The goal is to find, among 11 crystals of four elements, a crystal with a minimum direct gap of 3.5 eV. A deviation of 0.1 eV is accepted. The minimum direct gap of each candidate is computed separately with optB88-vdW in VASP. The crystal structures were relaxed beforehand with PBE. Below, the candidates are listed with their known mean atomic mass.

| candidate | structure | mean atomic mass (u) |
|---|---|---|
| KScHg2F8 | Cm | 53.1 |
| TiPbSO2 | P4/mmm | 63.8 |
| TaPb2AsO6 | Fm-3m | 76.6 |
| KScCd2F8 | Cm | 38.4 |
| KZr2BiO6 | P4/mmm | 52.7 |
| ZrHfSi2O8 | I-4m2 | 37.8 |
| KScZn2F8 | Cm | 30.6 |
| Cs2CaSnBr6 | P4/mmm | 90.4 |
| Sr2HfTiO6 | P4/mmm | 49.8 |
| Li2HfWO6 | R3 | 47.2 |
| Y2TaSbO8 | Cm | 50.7 |

Within crystals of four elements, the mean atomic masses and minimum direct gaps from earlier results mostly move in opposite directions. A higher mean atomic mass thus points to a smaller minimum direct gap. This guides which candidate is tried next. Candidate one is Li2HfWO6. Its calculated minimum direct gap is 3.1 eV. Too low, so we move to a lower mean atomic mass. The candidate is KScCd2F8, at 38.4 u. The calculation yields 3.6 eV. This matches the target of 3.5 eV within the tolerance. It is the crystal that was sought.